**Finding a crystal with a given density among crystals of space group Pm**

Which of 12 crystals of space group Pm has a density of 5.623 g/cm³, within 0.300 g/cm³? We calculate the density with SevenNet-l3i5 in SevenNet 0.13.0, one candidate at a time. The following table gives the known mean atomic mass for each candidate.

| candidate | mean atomic mass (u) |
|---|---|
| Al2Ga3InP6 | 47 |
| Fe3CoB4 | 34 |
| NiPd2RuSi4 | 61 |
| Sr2TeSeO6 | 48 |
| NbPt4W6Mo | 173 |
| Pd3PtGe4 | 101 |
| Zr3TiS2O6 | 40 |
| Zn3Pt3Ge2 | 116 |
| HfSi3Pb2N8 | 56 |
| Zn5Cd3O8 | 50 |
| Cd4Te3Se | 114 |
| Zr2HfTi3H6 | 43 |

For crystals of space group Pm, a higher mean atomic mass mostly goes with a higher density, according to earlier results. This helps us decide which candidate to try.

Starting with NiPd2RuSi4, we get a density of 7.148 g/cm³.

We need a lower result, which points to a lower mean atomic mass. Al2Ga3InP6, with 47 u, gives 3.601 g/cm³.

Fitting a straight line through the last two results, the target lies near a mean atomic mass of 55 u. So we try HfSi3Pb2N8, with a mean atomic mass of 56 u, and obtain 6.742 g/cm³.

Drawing a straight line through the last two points, we expect the target at a mean atomic mass of about 53 u. We pick Zn5Cd3O8, whose mean atomic mass of 50 u is nearest, and get 5.858 g/cm³.

That meets the target of 5.623 g/cm³ within the tolerance, so this is the crystal we wanted.